Among 11 crystals that contain tungsten, one with a maximum zone-centre phonon frequency without LO shift of 326 cm⁻¹ ± 20 cm⁻¹ is to be found. PET-OMAD-S calculations in UPET are made for one candidate at a time. Values of mean nearest-neighbour distance, known for each candidate from previous calculations, are summarised in the following table.

\begin{tabular}{lr}
\hline
candidate & mean nearest-neighbour distance (Å) \\
\hline
W2Se3O3 (Cmmm) & 2.108 \\
ZrWSi2Ge2 (Amm2) & 2.719 \\
WSi (WC type) & 2.512 \\
RbW2O6 (Fm-3m) & 2.032 \\
Ta3W2C5 (I4/mmm) & 2.183 \\
TaWB2 (R-3m) & 2.237 \\
NbAl6W (Cmmm) & 2.669 \\
V2WMoSi8 (Cmm2) & 2.549 \\
VWN2 (Imm2) & 2.114 \\
HfAlWC (P-6m2) & 2.335 \\
WSi (CsCl type) & 2.626 \\
\hline
\end{tabular}

Earlier results for crystals that contain tungsten show that those with a larger mean nearest-neighbour distance mostly have a lower maximum zone-centre phonon frequency without LO shift. This was used to guide the choice of candidates.

For HfAlWC, the first candidate, a maximum zone-centre phonon frequency without LO shift of 656 cm⁻¹ is calculated. Too high a value is found, so the search moves to a larger mean nearest-neighbour distance. For NbAl6W, with 2.669 Å, 404 cm⁻¹ is obtained. The result is above the target. ZrWSi2Ge2, whose mean nearest-neighbour distance is larger (2.719 Å), is calculated next, and 315 cm⁻¹ is obtained. This crystal matches the target of 326 cm⁻¹ within the tolerance and is taken as the result of the search.